The question was at which share of In replaced by Y the volume per atom of In2O3 (R-3c) reached 13.550 Å³, within 0.080 Å³. I answered it with calculations using PBEsol in the unnamed code. The calculations could only be run at 0, 25, 50, 75 and 100 %.

The starting point was 0 %, and the run there gave 12.751 Å³.

The result from the first run, made at an end setting, was too low. Because no setting existed past that end, the search could only continue in one direction, and 50 % gave 13.494 Å³. That was within the tolerance of the target, so the search stopped there.